The biaxial strain in the (11-20) plane is sought at which AlN (wurtzite) has a mean nearest-neighbour distance of 1.8656 Å, within 0.0010 Å, using calculations with LDA in GPAW 26.7.0. Calculations are available only at -2.25, -1.5, -0.75 and 0 %.

At 0 %, the first run yields 1.8800 Å. The value so far is too high. Since stretching a crystal usually moves its atoms apart, the next setting is -0.75 %, which gives 1.8724 Å. Drawn through the last two runs, a straight line meets the target at about -1.42 %. The next run is at -1.5 %, the nearest setting, and gives 1.8654 Å. With 1.8654 Å at -1.5 %, the target is met after three runs.